Finding a crystal with a wanted minimum direct gap among crystals that contain fluorine

Using HSE06@PBE in GPAW, we will calculate the minimum direct gap of 9 crystals that contain fluorine one by one until we find one at 2.7 eV, allowing a deviation of 0.2 eV. Before these calculations, the crystal structures had been relaxed with r2SCAN+D3(BJ). The following table shows the mean atomic mass of each candidate, known in advance.

<table>
<tr><th>candidate</th><th>mean atomic mass (u)</th></tr>
<tr><td>GaAuF4 (Cmmm)</td><td>57.1</td></tr>
<tr><td>MgAu2F12 (P-4m2)</td><td>43.1</td></tr>
<tr><td>MgAg2F12 (P-4m2)</td><td>31.2</td></tr>
<tr><td>Na4SrTe2F2 (P4/mmm)</td><td>52.5</td></tr>
<tr><td>ZrF4 (Ccce)</td><td>33.4</td></tr>
<tr><td>AuAsF4 (Cmmm)</td><td>58.0</td></tr>
<tr><td>AuSbF4 (Cmmm)</td><td>65.8</td></tr>
<tr><td>AuBiF4 (Cmmm)</td><td>80.3</td></tr>
<tr><td>Li2MgCdF6 (P4/mmm)</td><td>26.5</td></tr>
</table>

Among crystals that contain fluorine, those with a higher mean atomic mass have mostly shown a smaller minimum direct gap in earlier results. That rule guides the choice here.

1. First on the list is ZrF4, which gives a minimum direct gap of 8.4 eV.
2. The value lies above the target. A crystal with a higher mean atomic mass is therefore next: AuBiF4, whose mean atomic mass is 80.3 u. It gives 1.8 eV.
3. That falls short, so the next candidate is AuSbF4, with a lower mean atomic mass of 65.8 u. Its result is 2.0 eV.
4. This is too low, so a crystal with a lower mean atomic mass is taken next: AuAsF4, with 58.0 u. It gives 2.6 eV.

Here AuAsF4 reaches 2.6 eV and meets the target. In total, four runs were needed.